Calculations with PET-OMat-S in UPET are used to find the biaxial strain in the (10-10) plane at which the mean nearest-neighbour distance of Al3SbAs2 (P3m1) comes to 2.535 Å, to within 0.001 Å. Calculations are available only at 0, +0.5, +1 and +1.5 %.

Initially, a run is made at +0.5 %. It returns 2.522 Å. So far the result is too low. It is known that stretching a crystal usually moves its atoms apart. The search therefore moves to +1.5 %, and the result there is 2.534 Å. This is within the tolerance of the target, and the search ends here.